**Identifying which of the crystals that contain arsenic meets a set minimum direct gap**

Calculations with r2SCAN in the unnamed plane-wave code were run on one candidate at a time to find which of 11 crystals that contain arsenic had a minimum direct gap of 1.337 eV, within 0.040 eV.

For each candidate, the mean atomic mass was known beforehand:

```
candidate           mean atomic mass (u)
MgGeAs2 (Pna2_1)                   61.69
In4AsP3 (Amm2)                     78.39
Al6SbAsP4 (Cm)                     40.21
Al2In4As5P (P3m1)                  76.57
In2BAs3 (Imm2)                     77.54
Zr2SbAs3S12 (Pm)                   50.76
CuSiAsS (R3m)                      49.65
AlGaIn2As4 (P-4m2)                 78.25
AlIn3Sb3As (R3m)                  101.46
Ga4AsP3 (P3m1)                     55.84
AlGa2Sb2As (Imm2)                  80.81
```

For crystals that contain arsenic, earlier results indicated that minimum direct gap mostly fell as mean atomic mass rose, with a higher mean atomic mass giving a smaller minimum direct gap. Candidates were chosen accordingly.

For the first candidate, Al2In4As5P, the calculated minimum direct gap was 0.821 eV. The value was too low. The search moved to a lower mean atomic mass with Ga4AsP3 (55.84 u), which gave 1.393 eV. A straight line through the last two results gave about 57.87 u for the mean atomic mass at the target. The candidate left closest to this was MgGeAs2, at 61.69 u, and it gave 1.298 eV. With a result within the tolerance around the target of 1.337 eV, this crystal was taken as the match after three runs.